We look for an effective hole mass of 1.858 mₑ, within 0.060 mₑ, among 13 crystals of space group I-4. Each candidate gets its own r2SCAN calculation in VASP 6.6.1.

Earlier calculations give the minimum direct gap for each candidate. The values are listed below.

\begin{tabular}{lr}
\hline
candidate & minimum direct gap (eV) \\
\hline
ZnGa2S4 & 2.94 \\
MgCd4S5 & 1.99 \\
YHf2TaO8 & 4.47 \\
SiGeS4 & 3.01 \\
Mg2GeSnP4 & 1.90 \\
GeCS4 & 2.53 \\
CuAgHgSiS4 & 0.61 \\
AlInCu2Te4 & 0.96 \\
AlGaCu2Se4 & 0.99 \\
Na2HgI4 & 2.65 \\
YGa2InN4 & 1.92 \\
Sc2TaNbO8 & 4.17 \\
Si9C & 1.35 \\
\hline
\end{tabular}

The choice is guided by earlier results. For crystals of space group I-4, a larger minimum direct gap mostly means a larger effective hole mass. For the first candidate, CuAgHgSiS4, the effective hole mass is 0.438 mₑ. Below target. We move to a larger minimum direct gap and calculate SiGeS4, at 3.01 eV. This gives 1.214 mₑ. The value falls short. A larger minimum direct gap should help, so YHf2TaO8 (4.47 eV) is next. It gives 1.881 mₑ. Its result meets the target of 1.858 mₑ. This crystal is the answer.